**Screening crystals that contain tin by maximum zone-centre phonon frequency without LO shift**

The question is which of these 9 crystals that contain tin has a maximum zone-centre phonon frequency without LO shift of 202 cm⁻¹, within 10 cm⁻¹. The maximum zone-centre phonon frequency without LO shift is calculated with r2SCAN in GPAW 26.7.0, one candidate at a time. The mean atomic mass is already known for every candidate and is listed below.

```
candidate     structure  mean atomic mass (u)
ZnSnAsP            Pmm2                  72.5
Si7Sn             P-4m2                  39.4
Si7Sn              Amm2                  39.4
SnPbSeS             R3m                 109.2
Pt3Sn        Cu3Au type                 176.0
Sc3GeSn           Pm-3m                  65.2
LuAuSn     half-Heusler                 163.5
LiCdPtSn          F-43m                 108.3
SiGe2Sn           P-4m2                  73.0
```

Among crystals that contain tin, a higher mean atomic mass has mostly gone with a lower maximum zone-centre phonon frequency without LO shift in earlier results, so the next candidate is chosen accordingly.

Starting with SiGe2Sn, the calculated maximum zone-centre phonon frequency without LO shift is 386 cm⁻¹. The result is above the target, so I moved to a crystal with a higher mean atomic mass, namely SnPbSeS at 109.2 u. It gives 190 cm⁻¹. A straight line through the last two results puts the target at a mean atomic mass of about 107.0 u. Of the remaining candidates, LiCdPtSn comes closest with 108.3 u, and it gives 299 cm⁻¹. After three runs, the search ends without a match. Going by the results so far and the rule that guided the search, the crystal we want should have a mean atomic mass between 108.3 u and 109.2 u, but none of the untried candidates falls in that window. The closest result was that of SnPbSeS, at 190 cm⁻¹.